# Locating a target mean nearest-neighbour distance for ZnS (P6_3mc) by scanning the biaxial strain in the (0001) plane

We determine the biaxial strain in the (0001) plane at which the mean nearest-neighbour distance of ZnS (P6_3mc) reaches 2.332 Å within 0.001 Å, using Stillinger-Weber calculations in LAMMPS. Runs are available at -3, -2, -1 and 0 % and at no intermediate values.

We start at 0 % and obtain 2.341 Å. Physical reasoning sets the next step: stretching a crystal usually moves its atoms apart. As the value is too high, the search continues at -2 % and obtains 2.323 Å.

Linear estimation from the last two points suggests about -1.0 %, so -1 % is run next, yielding 2.331 Å. This lies within the tolerance of the target, so the search ends after three runs.

The complete sequence of calculations is summarized in the following table, in order of execution.

<table>
<tr><th>strain (%)</th><th>mean nearest-neighbour distance (Å)</th></tr>
<tr><td>0</td><td>2.341</td></tr>
<tr><td>-2</td><td>2.323</td></tr>
<tr><td>-1</td><td>2.331</td></tr>
</table>